The aim is to find, among 11 crystals that contain lead, one with an elastic constant C44 of 27.1 GPa (tolerance 2.0 GPa). Each candidate is calculated in turn with PBEsol in VASP.

Earlier calculations give the mean nearest-neighbour distance of each candidate:

```
candidate,structure,mean nearest-neighbour distance (Å)
MgCdPb2P4,I-4,2.5571
Cs2VPbI6,Fm-3m,3.1064
InPb,CsCl type,3.3106
CdAg2Pb,Heusler,2.9984
Sn4PbSe5,I4/mmm,2.9674
MgPb2S3,P-3m1,2.7949
Cs2CdPbI6,Fm-3m,3.2279
Ba3PbO,Pm-3m,2.9519
SnPb2Se3,P-3m1,3.0089
ZnPbSe2,R-3m,2.7681
Li2InPb,Heusler,2.9675
```

Following earlier results for crystals that contain lead, in which a larger mean nearest-neighbour distance mostly came with a lower elastic constant C44, the choice is made accordingly.

1. First up is InPb: 15.0 GPa.
2. Since the value is too low, we pick Cs2VPbI6 with its smaller mean nearest-neighbour distance (3.1064 Å) and obtain 6.3 GPa.
3. Contrary to the rule of thumb, Cs2VPbI6 moved the result away from the target. The mean nearest-neighbour distance alone does not decide, and the search continues. Since the value is too low, we pick MgPb2S3 with its smaller mean nearest-neighbour distance (2.7949 Å) and obtain 45.9 GPa.
4. A linear estimate from the last two results points to a mean nearest-neighbour distance near 2.9428 Å, so we take Ba3PbO (2.9519 Å), the nearest remaining, and get 27.8 GPa.

That matches 27.1 GPa within tolerance, and this crystal is the one looked for, found after four runs.